Finding a target density among crystals of space group P3m1

Among 10 crystals of space group P3m1, which one has a density of 8.83 g/cm³, within 0.30 g/cm³? I find out with PET-MAD-S 1.6 calculations in UPET, one crystal at a time. Below is the mean atomic mass of all candidates, known before the search.

<table>
<tr><th>candidate</th><th>mean atomic mass (u)</th></tr>
<tr><td>Ir7Si2Ge2</td><td>141</td></tr>
<tr><td>NaPdPtSb</td><td>112</td></tr>
<tr><td>Al2GaP2N</td><td>33</td></tr>
<tr><td>NbAl2WN4</td><td>48</td></tr>
<tr><td>Zn2Cd3HgSe6</td><td>95</td></tr>
<tr><td>TaVGe</td><td>102</td></tr>
<tr><td>Ga3InSb2As2</td><td>90</td></tr>
<tr><td>MgZnS2</td><td>38</td></tr>
<tr><td>ZrSiGe2</td><td>66</td></tr>
<tr><td>Si3Ge4C</td><td>48</td></tr>
</table>

Among crystals of space group P3m1, earlier results show that a higher mean atomic mass mostly comes with a higher density. So I use the mean atomic mass to decide which candidate to try. Starting with MgZnS2, I find 3.02 g/cm³. Since the value is too low, I move to Ga3InSb2As2, whose mean atomic mass is higher at 90 u. The result is 5.46 g/cm³. The result is below the target. I therefore choose NaPdPtSb, with a higher mean atomic mass of 112 u, and get 9.00 g/cm³. So this crystal is the one I wanted, and I stop here.